Aim: find the biaxial strain in the (10-10) plane at which CuScO2 (R-3m) has a density of 4.48 g/cm³ (tolerance 0.01 g/cm³). Method: PET-MAD-S 1.6, run in UPET. We are restricted to 0, +1, +2 and +3 %. Any other setting cannot be run.

First run at +3 %: 4.42 g/cm³. The result is too low, and stretching a crystal usually lowers its density. Moved to +1 % accordingly, which gives 4.54 g/cm³. From a linear estimate the target lies at about +2.0 %. The run at +2 %, as near as is available, gives 4.48 g/cm³. Inside the tolerance, so search finished. Total: three runs.

For reference, the full list of runs, in the sequence they were done:

| strain (%) | density (g/cm³) |
|---|---|
| 3 | 4.42 |
| 1 | 4.54 |
| 2 | 4.48 |